The pressure at which Ni3Pd (Fm-3m) reaches a target lattice parameter a

Calculations with r2SCAN in the unnamed code were used to find the pressure at which Ni3Pd (Fm-3m) has a lattice parameter a of 5.6969 Å, within 0.0030 Å. The calculations are limited to 0, 2.5, 5 and 7.5 GPa.

A first calculation at 0 GPa yielded 5.7434 Å. So far the result is too high. It is known that pressure usually shortens the lattice parameters. The search therefore moves to 5 GPa. There the value is 5.6980 Å. This lies within the tolerance of the target value. No further runs are needed.